Which of the crystals that contain zirconium has the wanted electron–phonon coupling constant

We have 12 crystals that contain zirconium and want one whose electron–phonon coupling constant is 0.299, plus or minus 0.020. One candidate at a time, we calculate it with r2SCAN in the unnamed code. From earlier calculations, we already know the Drude plasma energy of each candidate:

| candidate | Drude plasma energy (eV) |
|---|---|
| Zr3C2N (I4/mmm) | 5.39 |
| YZrN2 (R-3m) | 6.15 |
| ZrWC2 (P-6m2) | 3.41 |
| ZrNbC2 (P4/mmm) | 6.02 |
| ZrTiN2 (P4/mmm) | 7.76 |
| ZrTaVN3 (P-6) | 3.19 |
| Zr2C (R-3m) | 3.92 |
| Zr2C (CdI2 type) | 3.40 |
| ZrTiC (R3m) | 3.64 |
| ZrRu2Si2 (I4/mmm) | 5.15 |
| ZrAlC2 (R-3m) | 5.65 |
| ZrVC2 (P-6m2) | 3.57 |

So for crystals that contain zirconium, the earlier results suggest a rule: when the Drude plasma energy is higher, the electron–phonon coupling constant is mostly larger too. We use that to pick candidates.

1. Let's begin with Zr2C (CdI2 type). Its electron–phonon coupling constant is 0.257.
2. The value is below the target, so we move to ZrTiC, with its higher Drude plasma energy of 3.64 eV. It gives 0.391.
3. The value is above the target, so we move to ZrWC2, with its lower Drude plasma energy of 3.41 eV. It gives 0.326.

Think of it as an interval on the number line, from 3.40 eV to 3.41 eV. That's where the Drude plasma energy ought to be, given the results and the rule behind the search. Every untried candidate lies outside it. The nearest point we actually reached is ZrWC2, at 0.326, so the search ends there.